**Which of the crystals of space group P-43m has the wanted minimum optical phonon frequency**

Among 10 crystals of space group P-43m, I looked for one with a minimum optical phonon frequency of 51.1 cm⁻¹, give or take 7.0 cm⁻¹. Each candidate was calculated separately with LDA in VASP. From earlier calculations we already know the mean nearest-neighbour distance of every candidate:

```json
[
  {"candidate": "ZnCd3S4", "mean nearest-neighbour distance (Å)": 2.3829},
  {"candidate": "TiSi3Ge4", "mean nearest-neighbour distance (Å)": 2.4090},
  {"candidate": "InB3N4", "mean nearest-neighbour distance (Å)": 1.6939},
  {"candidate": "Ta4GeC3", "mean nearest-neighbour distance (Å)": 2.1326},
  {"candidate": "AlIn3P4", "mean nearest-neighbour distance (Å)": 2.4286},
  {"candidate": "GaIn3P4", "mean nearest-neighbour distance (Å)": 2.4242},
  {"candidate": "Na2Mg3Te4", "mean nearest-neighbour distance (Å)": 2.8445},
  {"candidate": "In4BiSb3", "mean nearest-neighbour distance (Å)": 2.8126},
  {"candidate": "Na2Ca3Te4", "mean nearest-neighbour distance (Å)": 3.0114},
  {"candidate": "Si4GeC3", "mean nearest-neighbour distance (Å)": 1.9836}
]
```

Looking at earlier results for crystals of space group P-43m, those with a larger mean nearest-neighbour distance tend to have a lower minimum optical phonon frequency. I used that to pick candidates.

Starting with InB3N4, the calculated minimum optical phonon frequency is 277.4 cm⁻¹. That's above the target. Next is Na2Mg3Te4, whose mean nearest-neighbour distance is larger at 2.8445 Å, and it gives 53.1 cm⁻¹. This crystal fits 51.1 cm⁻¹, which means the search is over after two runs.